You wanted to know what strain along [001] under uniaxial stress brings the transverse strain of SiO2 (Pna2_1) to 0.5 %, give or take 0.1 %. I ran Tersoff calculations in LAMMPS 22 Jul 2025 to find out. The set-up only allows runs at -3, -1.5, +1.5 and +3 %, so I can't check any intermediate values.

I started at +3 %, which gave -0.9 %. Because a crystal that is stretched in one direction usually shrinks across it, a value that is too low tells you which side of the range to search. I therefore went to +1.5 % and got -0.4 %. Fitting a straight line to the last two runs points to about -1.2 %. The run at -1.5 %, as close to that as the settings allow, gave 0.5 %. That falls within the tolerance, so no further runs were needed.